The task was to determine at which biaxial strain in the (001) plane TiO2 (I4_1/amd) has an in-plane stress of 4.53 GPa to within 0.80 GPa. I answered it with Buckingham runs in LAMMPS. I can only run calculations at the following settings: -2, -1, +1 and +2 %.

At -1 %, the first result was -4.41 GPa. The value so far is too low. Since more stretching needs more tensile stress, I moved to +1 %, which gave 4.12 GPa. The result lies within the tolerance of the target, so no further runs are needed.